Search for a target effective hole mass among crystals of space group Cm

This section identifies which of 14 crystals of space group Cm has an effective hole mass of 3.423 mₑ, within 0.050 mₑ. The effective hole mass is calculated for one candidate at a time with PBE in the unnamed code.

The band gap of every candidate is known from earlier calculations and is given in the following table.

| candidate | band gap (eV) |
|---|---|
| GaAl3N4 | 3.34 |
| ScAl3Ga2N6 | 2.88 |
| ZrHfGe2O8 | 3.40 |
| ScAlIn4N6 | 0.72 |
| GaAlP2 | 1.59 |
| Al2GaAs2P | 1.48 |
| Al2Ga4As3P3 | 1.13 |
| AlGaIn2S6 | 1.15 |
| Zn3Cd2Se2S3 | 1.16 |
| Zn3Cd2PbSe6 | 1.23 |
| Zn4Cd2Se3S3 | 0.98 |
| MgCd5S6 | 1.40 |
| AlGa2B3P6 | 0.54 |
| Mg2ZnCdSe4 | 1.52 |

For crystals of space group Cm, previous results show a larger effective hole mass in most cases where the band gap is larger. This relation directs the search.

For the first candidate, MgCd5S6, the calculation gives 0.450 mₑ. Since the result is too low, ZrHfGe2O8 is chosen next for its larger band gap (3.40 eV). Its calculation yields 3.412 mₑ. This crystal thus meets the target of 3.423 mₑ within the tolerance and ends the search after two runs.